At which thickness of a film with (001) faces does the work function of Ga3Os (P4_2/mnm) reach 4.624 eV, within 0.005 eV? Calculations with PBEsol in VASP 6.6.1 answer this. Calculations are available only at 6.7, 10.1, 13.5 and 16.9 Å.

The first run is made at 16.9 Å. The result is 4.650 eV.

A result that is too high at an extreme setting leaves settings on one side only. The search therefore continued with 10.1 Å. This run gave 4.621 eV. With 4.621 eV at 10.1 Å, the target is met. The search used two runs.